LAMMPS calculations with rigid-ion Morse guide the search. The target is a maximum zone-centre phonon frequency without LO shift of 875.5 cm⁻¹ for BaZrO3 (cubic perovskite), within 5.0 cm⁻¹. We vary the pressure. Only a fixed set of settings is available: 0, 3, 6 and 9 GPa.

We begin with 0 GPa. This gives 814.6 cm⁻¹. With the first run placed at the extreme end of the range and its result too low, the search could only move in one direction. 6 GPa was therefore tried next, giving 876.7 cm⁻¹. That is close enough to 875.5 cm⁻¹, and we stop here after two runs. We interpolate between the runs. Exactly 875.5 cm⁻¹ comes at about 5.88 GPa.